### Screening of crystals of space group P2/m that contain sulfur for a specified formation energy

Among 9 crystals of space group P2/m that contain sulfur, the crystal with a formation energy of -1.037 eV/atom, within 0.030 eV/atom, was searched for by calculating candidates individually with rev-vdW-DF2 in Quantum ESPRESSO.

The volume per atom of each candidate, as obtained in earlier calculations, appears in the table below.

```
candidate  volume per atom (Å³)
Hf3TiS8                    21.4
TaSnS4                     22.0
PdPtS4                     17.6
ZrSnS4                     22.9
PtMoS4                     18.6
HfPtS4                     20.4
MoSnS4                     20.7
TiPtS4                     19.0
PtReS4                     18.0
```

Among crystals of space group P2/m that contain sulfur, earlier results show that a larger volume per atom generally goes with a lower formation energy. This trend guided the choice of candidates.

We began with PtMoS4, for which the formation energy was calculated to be -0.472 eV/atom. Since the value was too high, MoSnS4 was calculated next, its volume per atom of 20.7 Å³ being larger. The result was -0.548 eV/atom. The result lies above the target. The next candidate, ZrSnS4, has a larger volume per atom (22.9 Å³) and gave -1.043 eV/atom. As the value lies within the tolerance, this is the crystal sought, found after three runs.